The aim is to identify, among 12 crystals of three elements, one with a density of 2.60 g/cm³ within 0.20 g/cm³. The candidates are calculated one after the other with PET-MAD-S 1.6 in UPET.

The following table gives the mean atomic mass of the candidates, which is available before any calculation is made.

```
candidate,mean atomic mass (u)
Sc2PBr3 (P4/mmm),60
GaIn4Sb5 (Imm2),114
Al2SbAs (Pmn2_1),63
MgGeO3 (R-3c),29
Ti4Co7Ge6 (Im-3m),61
NbRuN2 (P4/mmm),55
ZrTa3C4 (Cmmm),85
Al6PN5 (P3m1),22
Na2AlIn (I-4m2),47
Mg3Al2N4 (C2/c),20
LiMgN (half-Heusler),15
AlAuTe2 (R3m),120
```

Among crystals of three elements, earlier results indicate that the density is mostly higher where the mean atomic mass is higher. The candidates are selected with this in mind.

As the first candidate, ZrTa3C4 is taken. Its density comes out as 12.25 g/cm³. To lower the result, a crystal with a lower mean atomic mass is required, and LiMgN, with 15 u, is selected. It gives 2.49 g/cm³. Since this value lies within the tolerance, the crystal is identified as the one that was sought, two runs having been made in all.